Which of 11 crystals of space group P1 that contain sulfur has a band gap of 0.9 eV, within 0.1 eV? The band gap is calculated for one candidate at a time with PBEsol in VASP 6.6.1.

Previous calculations have determined the mean nearest-neighbour distance of each candidate. These values are collected in the table below.

| candidate | mean nearest-neighbour distance (Å) |
|---|---|
| SiSnSe2S2 | 2.2322 |
| Li2Sb2Se3S | 2.6872 |
| KNa3H4S4 | 1.8576 |
| AlCuS2 | 2.2347 |
| K4Se3S3 | 2.5872 |
| Ge2SnS2O4 | 1.8781 |
| Pd4Te3Se4S | 2.5352 |
| Sn4Se7S | 2.5177 |
| Li2SnS2O | 2.1087 |
| In4Cu4TeSe3S4 | 2.3712 |
| ZnCd2HgS4 | 2.4237 |

The choice of candidates is guided by earlier results for crystals of space group P1 that contain sulfur: there, a larger mean nearest-neighbour distance mostly comes with a smaller band gap.

The first candidate is KNa3H4S4, with a calculated band gap of 3.0 eV.

Because the value is too high, the search turns to Sn4Se7S, which has a larger mean nearest-neighbour distance (2.5177 Å). The calculation gives 1.1 eV.

From the last two points, a straight line predicts a mean nearest-neighbour distance of roughly 2.5872 Å. The nearest remaining crystal is K4Se3S3, with 2.5872 Å. It yields 0.9 eV.

This crystal is the one that was looked for, so the search ends here.